The task is to find the pressure at which the volume per atom of Sr2ZrO4 (I4/mmm) reaches 14.42 Å³, within 0.06 Å³. PBEsol calculations in VASP 6.6.1 provide the answer. We can run calculations only at 0, 4, 8 and 12 GPa.

Starting at 0 GPa, the result is 15.28 Å³.

The current result is too high, and pressure lowers the volume per atom. The search therefore tries 8 GPa next and obtains 14.46 Å³. The result lies within the tolerance, which ends the search after two runs.